For a set of 10 films with (10-10) faces, the task is to find one with an electron affinity of 2.909 eV, within 0.080 eV. Candidates are calculated one by one with SCAN in VASP. The crystal structures had been relaxed with PBEsol before these calculations. Earlier calculations give the following values of band gap for the candidates.

```
candidate           crystal structure                     film  band gap (eV)
AlN(10-10)                   wurtzite                    5.4 Å          3.017
Al5GaSeC3S2(10-10)                  –  10 Å, Ga at the surface          1.715
AlSb(10-10)                  wurtzite                    7.5 Å          1.261
AlAs(10-10)                  wurtzite                   10.4 Å          1.830
Al6SbAs5(10-10)                  P31m                   18.3 Å          1.565
Ge(10-10)                    P6_3/mmc         13.9 Å, H-capped          0.624
LiIO3(10-10)                     P6_3                    4.7 Å          4.798
ScAl5SeC3S2(10-10)                  –  10 Å, Sc at the surface          1.806
Al6SeC3S2(10-10)                    –  10 Å, Al at the surface          1.857
CdPbS2(10-10)                    R-3m                    5.8 Å          1.395
```

The next candidate was chosen using a trend from earlier results for films with (10-10) faces: a larger band gap mostly goes with a smaller electron affinity.

Starting with LiIO3(10-10), the calculated electron affinity is 1.732 eV. The result is below the target, so we choose a crystal with a smaller band gap, namely AlN(10-10) (3.017 eV). It gives 2.915 eV. The result matches the target of 2.909 eV within the tolerance, so this crystal is the one sought.